Setting the density of Ti3InN (Pm-3m) by varying the share of Ti replaced by Co

Using PBEsol in VASP 6.6.1, we search for the share of Ti replaced by Co at which the density of Ti3InN (Pm-3m) equals 8.898 g/cm³, give or take 0.100 g/cm³. Calculations are available only at 0, 16.7, 66.7, 83.3 and 100 %, so the answer has to be one of these settings.

Starting at 66.7 %, we find 8.092 g/cm³. The value is below the target. With only one point we cannot tell the direction, so we try 16.7 % as well, which gives 6.722 g/cm³. From a straight line through the two latest points, the target should lie at roughly 96 %. A run at 100 %, the nearest setting to this, yields 9.314 g/cm³. A linear estimate based on the last two results gives about 87 %. The closest setting available is 83.3 %, and there the result is 8.661 g/cm³. So the search ends without a match. Between 83.3 % and 100 % the result passes through 8.898 g/cm³, but neither setting lands within the tolerance. The nearer is 83.3 % (8.661 g/cm³). Interpolating linearly, the target would be met at about 89 %.